The task is to find the biaxial strain in the (0001) plane at which the volume per atom of Cs2O (R-3m) reaches 35.2 Å³, within 0.1 Å³. This is determined by calculations with AM05 in SIESTA 5.4.2. Only the settings -1, 0, +1 and +2 % can be run.

The search starts at 0 %, with a result of 35.7 Å³. Given that the present value is too high and that stretching a crystal usually gives it more volume, the appropriate next setting is −1 %. It gives 35.2 Å³. The deviation from the target is within the tolerance, which ends the search.